For CdHgTeSe (Pmm2), the share of Te replaced by S is varied until the calculated lattice parameter b equals 4.38 Å within 0.01 Å. All runs use PBE in VASP 6.6.1. Calculations are available only at the settings 0, 25, 50, 75 and 100 %.

The initial run is made at 100 % and gives 4.31 Å. The result of the first run, made at an end of the range, is too low. Only settings on one side are left, and 50 % comes next, giving 4.45 Å.

A straight line through the last two runs reaches the target at about 75 %. The nearest available setting is 75 %, which gives 4.38 Å. The result falls within the tolerance, which ends the search after three runs.